Target: a minimum optical phonon frequency of 148 cm⁻¹, within 5 cm⁻¹, among 10 crystals with the wurtzite structure. Candidates are calculated sequentially with PBEsol in VASP.

The volume per atom of each candidate is known from earlier calculations and is listed below.

```
candidate  volume per atom (Å³)
BeO                         6.9
BeS                        14.2
LiF                        10.0
GePb                       31.4
BeTe                       22.1
GeSn                       28.5
ZnO                        11.9
GeC                        11.9
AlSb                       29.3
BeSe                       16.9
```

In earlier results for crystals with the wurtzite structure, crystals whose volume per atom is larger mostly have a minimum optical phonon frequency that is lower. This trend steers the search.

1. We begin with BeTe, which gives 66 cm⁻¹.
2. As the value falls short of the target, a crystal with a smaller volume per atom is chosen next. This is ZnO, at 11.9 Å³, and the result is 95 cm⁻¹.
3. Too low. The next choice is BeO, whose volume per atom of 6.9 Å³ is smaller, and it yields 324 cm⁻¹.
4. A straight line through the last two results puts the target at a volume per atom of about 10.7 Å³. Of the remaining candidates, LiF comes closest (10.0 Å³), and it gives 145 cm⁻¹.

This is the crystal the search was looking for, so it ends here.